This section determines the biaxial strain in the (010) plane that gives ReMoSeS3 (Pmm2) a density of 7.188 g/cm³, within 0.010 g/cm³, from rev-vdW-DF2 calculations in VASP 6.6.1. The available settings are limited to -2.4, -1.6, -0.8 and 0 %.

A first run at -0.8 % gives a value of 7.025 g/cm³. The current value is too low. Since stretching a crystal usually lowers its density, the next run uses -2.4 % and gives 7.181 g/cm³. This lies within the tolerance of the target, and the search ends here.